Picking a crystal by electron affinity among films with (11-20) faces

The goal is to find, among 10 films with (11-20) faces, a crystal whose electron affinity is 4.67 eV to within 0.04 eV. The electron affinity was computed with PBE in the unnamed code, candidate by candidate.

From earlier calculations we already know the band gap of every candidate:

```json
[
  {"candidate": "CdHgSeS(11-20)", "crystal structure": "P3m1", "film": "4.3 Å", "band gap (eV)": 1.80},
  {"candidate": "Zn2SeS(11-20)", "crystal structure": "P3m1", "film": "9.9 Å", "band gap (eV)": 2.09},
  {"candidate": "GeSnTeSe(11-20)", "crystal structure": "R3m", "film": "10.6 Å", "band gap (eV)": 0.54},
  {"candidate": "LuYSe2F2(11-20)", "crystal structure": "R-3m", "film": "6.1 Å", "band gap (eV)": 1.93},
  {"candidate": "Al2O3(11-20)", "crystal structure": "R-3c", "film": "7.2 Å", "band gap (eV)": 3.20},
  {"candidate": "MgZn3O4(11-20)", "crystal structure": "R-3m", "film": "7.6 Å", "band gap (eV)": 0.16},
  {"candidate": "GaInSb2(11-20)", "crystal structure": "R3m", "film": "11.4 Å", "band gap (eV)": 0.46},
  {"candidate": "GaAlN2(11-20)", "crystal structure": "P3m1", "film": "9.5 Å", "band gap (eV)": 2.22},
  {"candidate": "Al2PN(11-20)", "crystal structure": "P3m1", "film": "12.2 Å", "band gap (eV)": 0.77},
  {"candidate": "La2AlFeO6(11-20)", "crystal structure": "R-3", "film": "8.3 Å", "band gap (eV)": 0.30}
]
```

For films with (11-20) faces, earlier results suggest that those with a larger band gap mostly have a smaller electron affinity. That helps narrow down which candidate to try.

First up: CdHgSeS(11-20), with an electron affinity of 3.99 eV. Too low. Moving to a smaller band gap, the next candidate is La2AlFeO6(11-20) (0.30 eV), which gives 4.49 eV. The value falls short, so the search moves to a smaller band gap. MgZn3O4(11-20), with 0.16 eV, comes out at 4.67 eV. It's within the tolerance, so this is the one. Total: three runs.